# Pressure as a control parameter for the density of SnSiO4 (R-3m)

The pressure at which the density of SnSiO4 (R-3m) reaches 2.770 g/cm³, within 0.009 g/cm³, was determined from PBEsol calculations performed with VASP. Only the settings 0, 2, 4 and 8 GPa could be sampled in the calculations.

The first calculation, performed at 4 GPa, yielded 2.692 g/cm³. The value obtained so far was too low. Since pressure raises the density, the search moved to 8 GPa, which gave 2.774 g/cm³. The deviation from the target of 2.770 g/cm³ is smaller than the tolerance, and the search was stopped at this point.